Which of 11 crystals of four elements has a longitudinal speed of sound of 6.072 km/s, within 0.100 km/s? You calculate the longitudinal speed of sound for one candidate at a time with PET-OMat-S in UPET. The mean atomic mass is known for all candidates and appears in the following table.

```
candidate     structure  mean atomic mass (u)
Ti4Co3IrSb4       P-43m                  87.3
ZrTi2TaSi8         C222                  49.4
AlCuTeS      I2_12_12_1                  62.5
Al5GaP2N4          P31m                  26.9
NiPt6IrSi8           Cm                 102.9
NiSnP2O8           C2/m                  30.6
ZrHf2Si3N8           P1                  46.0
HgPbTeSe           P3m1                 153.6
Be4CdSe3S2        I-4m2                  44.9
Al3CoNiIr          P4mm                  65.1
NiRuSiGe           P2_1                  65.1
```

We pick candidates with a simple rule that holds for crystals of four elements: a higher mean atomic mass usually comes with a lower longitudinal speed of sound. The first candidate is Be4CdSe3S2, and its longitudinal speed of sound comes out as 5.561 km/s. The result lies below the target. You move to a lower mean atomic mass and pick NiSnP2O8 (30.6 u), which yields 6.133 km/s. That matches the target of 6.072 km/s, and the search ends after two runs.